Calculations with PBEsol+DMFT in w2dynamics were run one candidate at a time to find which of 15 crystals of two elements had a maximum instantaneous d-shell moment of 1.92 μB, within 0.04 μB. The calculations started from crystal structures that had been relaxed with r2SCAN. The calculations assume a paramagnet at 600 K.

The table below gives the maximum lasting d-shell moment for each candidate, taken from calculations made earlier.

| candidate | structure | max. lasting moment of a d shell (μB) |
|---|---|---|
| Ti2Cu3 | I4/mmm | 0.38 |
| NbRh | P4/mmm | 0.13 |
| TaPd2 | I4/mmm | 0.01 |
| Ti2Cu | I4/mmm | 0.10 |
| Ti3Cu4 | I4/mmm | 0.39 |
| TiGe | NiAs type | 0.08 |
| Ti2N | CdI2 type | 0.14 |
| Al2Ru | antifluorite | 0.08 |
| Ta3Ru | Fm-3m | 0.08 |
| VIr | Cmmm | 0.29 |
| VS | WC type | 0.30 |
| Pd4Mo | I4/m | 0.37 |
| NbSe | NiAs type | 0.16 |
| AuPd3 | I4/mmm | 0.12 |
| TiTa | WC type | 0.19 |

Among crystals of two elements, earlier results indicated that the maximum instantaneous d-shell moment was mostly larger where the maximum lasting d-shell moment was larger. The search was guided by this. The search began with TiTa. Its maximum instantaneous d-shell moment was calculated as 1.64 μB. That was too low, so a crystal with a larger maximum lasting d-shell moment came next: VIr, whose maximum lasting d-shell moment was 0.29 μB. It gave 1.84 μB. A straight line through the last two results put the target at a maximum lasting d-shell moment of about 0.33 μB. Of the candidates left, VS came nearest, at 0.30 μB, and it gave 1.90 μB. This was the crystal in question, found after three runs.